How the pressure must be set to reach the wanted lattice parameter a in ScAuGe (P6_3mc)

We seek the pressure at which ScAuGe (P6_3mc) has a lattice parameter a of 4.32 Å (tolerance 0.01 Å). The lattice parameter a is calculated with PBE, using GPAW. Only 0, 5, 10 and 15 GPa may be used as settings for the runs.

A first calculation at 0 GPa yields 4.37 Å.

The current result is too high. Given that pressure usually shortens the lattice parameters, 10 GPa is the sensible next choice, and it yields 4.28 Å.

A straight line through the two latest results meets the target near 5.6 GPa, so the next run is at 5 GPa: 4.32 Å.

This is within the tolerance of the target, so the search ends here.